At which pressure does the maximum zone-centre phonon frequency without LO shift of InAlSb2 (P-4m2) come to 327 cm⁻¹, within 2 cm⁻¹? LDA calculations in CP2K 2026.2 were used to find out. Runs were restricted to 0, 2, 4 and 8 GPa.

The first run, at 0 GPa, gave 316 cm⁻¹. The initial setting was at one end of the range, and the result was too low. All remaining candidates lay on one side of it. The next run used 2 GPa and gave 328 cm⁻¹. That value lay within the tolerance, and the search was closed.